# Tuning the density of ZrN (NiAs type) by varying the biaxial strain in the (11-20) plane

The task is to find the biaxial strain in the (11-20) plane at which ZrN (NiAs type) has a density of 7.663 g/cm³, within 0.008 g/cm³. For this, calculations are made with LDA in SIESTA. The choice of settings is limited, since a run can be set up only at -1.5, -1, -0.5 and 0 %.

At 0 %, the first run gives 7.499 g/cm³.

A value that is too low has been obtained. As stretching a crystal usually lowers its density, the next run is made at -0.5 %. This run yields 7.553 g/cm³.

The next setting is found with a straight line through the last two runs, which meets the target at about -1.52 %. At -1.5 %, the nearest setting available, a value of 7.661 g/cm³ is obtained.

The target is therefore met within the tolerance, and the search ends here after three runs.